The aim is to find, by calculation with MACE-MPA-0+D3(BJ) in MACE 0.3.16, the share of O replaced by S for which the formation energy of ZrTi3O8 (Cmmm) equals −3.25 eV/atom within 0.10 eV/atom. Calculations are available at 0, 25, 62.5, 75 and 100 % and at no other settings.

The first run, at 62.5 %, gives −1.95 eV/atom.
Too high as it stands, the result leaves open which direction to take, so a second calculation follows at 25 %. It yields −2.64 eV/atom.
Moving the same way as before, but further, the next run at 0 % gives −3.27 eV/atom.
Here the result agrees with the target of −3.25 eV/atom to within the tolerance, and the search closes after three runs.